This entry records a search among 10 crystals that contain oxygen for one with a c-axis lattice thermal conductivity at 300 K of 5.43 W/(m K), to within 0.50 W/(m K). Candidates are calculated one after another using PET-OMAD-S in UPET. The mean atomic mass is already known for every candidate and is listed below.

| candidate | structure | mean atomic mass (u) |
|---|---|---|
| Y2O3 | P-3m1 | 45.2 |
| LiNbO3 | R3c | 29.6 |
| SiO2 | P3_121 | 20.0 |
| NaTlO2 | R-3m | 64.8 |
| MgCdO2 | I-42d | 42.2 |
| B6O | R-3m | 11.6 |
| CdAs2O6 | P-31m | 39.8 |
| MgSnB2O6 | R-3 | 26.1 |
| Mg2GaIn3O8 | R-3m | 42.2 |
| Ga2O3 | R-3c | 37.5 |

Earlier results for crystals that contain oxygen show that those with a higher mean atomic mass mostly have a lower c-axis lattice thermal conductivity at 300 K. This trend guides the choice of candidates here.

1. The first calculation, for MgSnB2O6, yielded 12.06 W/(m K).
2. The result exceeds the target. The next candidate is therefore LiNbO3, whose mean atomic mass is higher at 29.6 u. Its result was 5.37 W/(m K).

This identifies the crystal in question, and no further candidates were examined.